At what biaxial strain in the (001) plane does Li (bcc) have a c-axis Drude plasma energy of 6.77 eV, within 0.01 eV? This is determined by calculation, using WC in Elk 10.4.9. Structural relaxation was carried out separately, with PBEsol, prior to these calculations. Runs are limited to -1.6, -0.8, +0.8 and +1.6 %, and no intermediate settings are available.

Starting at -0.8 %, the value obtained is 6.71 eV. That is too low. To establish the direction, a second run at +1.6 % was made, giving 6.81 eV. The last two runs, joined by a straight line, point to about +0.64 %. The run at +0.8 %, the nearest available, gives 6.77 eV. This is within tolerance of the target, so the search ends after three runs.